## Solution: choosing the share of Ca replaced by Mg that gives CaO (rock salt) its wanted shear modulus

Using PBEsol in VASP 6.6.1, runs at several settings of share of Ca replaced by Mg are made until the shear modulus of CaO (rock salt) lies within 2.0 GPa of 93.5 GPa. Results can be obtained for 0, 25, 50, 75 and 100 %, and for no other settings.

Starting at 75 %, the result is 106.1 GPa. That is too high, and one run alone does not show which way to go, so a second run is made at 25 %. It gives 85.7 GPa. By a linear estimate from the last two runs, the target lies near 44 %. The closest setting available, 50 %, gives 93.6 GPa. The search therefore ends here, after three runs, with a result close enough to 93.5 GPa.